## Selecting a crystal by band gap among crystals of space group Fm-3m

Task: among 14 crystals of space group Fm-3m, find one with a band gap of 4.336 eV (tolerance 0.200 eV). Method: HSE06@PBE, in GPAW, one candidate per run. All structures were first relaxed with PBE. Already available for all candidates is the mean atomic mass:

```
candidate,mean atomic mass (u)
Cs2SnI6,127.33
Rb2TeBr6,86.44
Sr6BiPN2,79.37
Cs2AgAsCl6,66.13
Cs2PbF6,65.22
Cs2TlBiCl6,89.19
Cs2CaHgF6,62.05
BiF3,66.49
Li6CdCl8,29.18
Cs2NaMoF6,49.87
Cs2RbInF6,58.01
Cs2TlBiI6,144.06
Cs2TlBiBr6,115.86
Cs2TlBiF6,79.32
```

Trend for crystals of space group Fm-3m from earlier results: higher mean atomic mass, mostly smaller band gap. The candidates are chosen accordingly. For Cs2TlBiI6, the first candidate, the band gap is 1.778 eV. Below the target, so the choice moves to a lower mean atomic mass. Cs2TlBiBr6 (115.86 u) gives 2.246 eV. Too low. Next candidate, lower in mean atomic mass: Sr6BiPN2 (79.37 u), with 1.381 eV. Against the rule of thumb, Sr6BiPN2 moved the result away from the target. Mean atomic mass alone does not decide, and the search goes on. Since the last result is too low, the next candidate has a lower mean atomic mass: Li6CdCl8, at 29.18 u, giving 5.512 eV. Estimate (straight line, last two results): mean atomic mass of 43.47 u. Remaining candidate closest to it: Cs2NaMoF6, 49.87 u. Result: 4.261 eV. The target is 4.336 eV, and this crystal meets it. Total: five runs.